This search looks for the biaxial strain in the (001) plane at which the minimum direct gap of SiGe3 (P-4m2) hits 1.248 eV to within 0.005 eV, using HSE06 as implemented in VASP. The crystal structures were relaxed beforehand with PBEsol, not with the method used for these values. Only -3, -2, -1 and 0 % are available as settings for a run.

At -2 % the result is 1.316 eV. Too high, but one point says nothing about the direction. A second run at 0 % gives 1.251 eV. This is within the tolerance, and the search is complete after two runs.